The mean nearest-neighbour distance of Al3Ag (P-6m2) is to be brought to 2.657 Å, within 0.005 Å, by choosing the thickness of a film with (11-20) faces. r2SCAN calculations in the unnamed code are used. Runs can be made at 4.3, 7.2, 10.1 and 13 Å only.

The first run is made at 13 Å. The result is 2.754 Å.

A result that is too high at an extreme setting leaves settings on one side only. The search therefore continued with 7.2 Å. This run gave 2.699 Å.

The target is still further on. The next run is made at 4.3 Å. It gives 2.659 Å.

The value is within the tolerance of the target, so the search stopped.

All runs are given in the following table. They appear in the order in which they were made.

| thickness (Å) | mean nearest-neighbour distance (Å) |
|---|---|
| 13 | 2.754 |
| 7.2 | 2.699 |
| 4.3 | 2.659 |